Which of 12 crystals that contain arsenic has a maximum zone-centre phonon frequency without LO shift of 457 cm⁻¹, within 8 cm⁻¹? The maximum zone-centre phonon frequency without LO shift is calculated with PET-MAD-S 1.6 in UPET 0.3.1, one candidate at a time. Each candidate's mean atomic mass is known beforehand and given in the table.

```
candidate    structure  mean atomic mass (u)
In3SbAsP          P3m1                 95.35
Ga2In4As3P3         Cm                 76.37
WSbAs3            R-3c                106.07
GaInSbAs          Pmm2                 95.31
NaAsNCl            R3m                 36.84
AlGa2In2As5        R3m                 77.07
BePbAs2            R3m                 91.51
Ga2CuAsS2        I-4m2                 57.01
Ga3In2SbAs4        R3m                 86.03
In2AsP              C2                 83.88
Al5As3P2           R3m                 42.16
TaAs            I4_1md                127.94
```

Among crystals that contain arsenic, a higher mean atomic mass has in earlier results mostly gone with a lower maximum zone-centre phonon frequency without LO shift. The search makes use of this.

The calculation for WSbAs3, the first candidate, gives a maximum zone-centre phonon frequency without LO shift of 274 cm⁻¹. Since the result is too low, Al5As3P2 is chosen next for its lower mean atomic mass of 42.16 u. The result is 459 cm⁻¹. This crystal fulfils the requirement. No further candidates are examined.